This brief records a search for the pressure that brings the lattice parameter a of TiH2 (I4/mmm) to 3.1689 Å, to within 0.0020 Å, using r2SCAN as implemented in the unnamed code. Only the settings 0, 2.5, 5 and 7.5 GPa are accessible to the calculations.

Starting at 0 GPa, the value obtained is 3.1945 Å.

At this stage the result is too high. It is known that pressure usually shortens the lattice parameters. The search therefore moves to 5 GPa, where the value is 3.1676 Å. With this result inside the tolerance, the search stops.